For InTlSeS (P4/mmm), the aim is a volume per atom of 27.069 Å³, within 0.050 Å³, and the quantity to be varied is the biaxial strain in the (100) plane. The calculations were carried out at the PW91 level in SIESTA 5.4.2. Calculations are, however, available only at 0, +1.2, +2.4 and +3.6 %, so the answer must be drawn from these settings alone.

The first run, at 0 %, gives 26.070 Å³. It is known that stretching a crystal usually gives it more volume. As the result obtained so far is too low, the search moves accordingly to +2.4 %, where the value is 26.701 Å³.

A linear estimate from the last two points places the target near +3.8 %, so the next run is at +3.6 %, the closest setting available. It gives 27.056 Å³. As this is within the tolerance of the target, the search is complete, having required three runs in all.

The table that follows sets out all of these runs in the sequence in which they were performed.

```
strain (%)  volume per atom (Å³)
0                         26.070
2.4                       26.701
3.6                       27.056
```